### Screening crystals that contain cadmium for a given minimum direct gap

This section identifies which of 8 crystals that contain cadmium reaches a minimum direct gap of 2.171 eV to within 0.040 eV. Each candidate is calculated in turn with TASK in GPAW. The crystal structures had been relaxed with HSE06 before these calculations. The mean atomic mass of each candidate is already known and is listed below.

```
candidate	mean atomic mass (u)
MgZn2CdS4 (I-42m)	49
AlCd2AgS4 (I-42m)	61
AlCd2AgTe4 (I-42m)	109
CdGeP2 (I-42d)	62
CdTe (wurtzite)	120
CdCuAgSiTe4 (I-4)	103
CdTiO3 (I4/mcm)	42
AlCd2AgSe4 (I-42m)	84
```

The choice of candidates follows a trend from earlier results for crystals that contain cadmium: a higher mean atomic mass mostly comes with a smaller minimum direct gap.

For AlCd2AgS4, the first candidate, the minimum direct gap comes out as 2.821 eV.

The value is too high. We therefore turn to CdCuAgSiTe4, whose mean atomic mass is higher at 103 u, and obtain 1.126 eV.

Drawing a straight line through the last two points gives a mean atomic mass of about 77 u for the target. AlCd2AgSe4, with 84 u, is the nearest of those left and gives 2.191 eV.

The search is thus complete after three runs, with this crystal as the result.